### AlGaIn2P4 (Cm): finding the biaxial strain in the (001) plane that gives the wanted mean nearest-neighbour distance

Target: a mean nearest-neighbour distance of 2.397 Å for AlGaIn2P4 (Cm), within 0.001 Å. To get there, the biaxial strain in the (001) plane is changed and each run is calculated in the unnamed plane-wave code with PBEsol. We can set up runs at -3, -2, -1 and 0 % and at no other setting.

At −3 % the result is 2.376 Å.

So far the value is too low. Known from physics: stretching a crystal usually moves its atoms apart. Next run uses −1 % and gives 2.397 Å.

That is within the tolerance of the target, so the search stops here.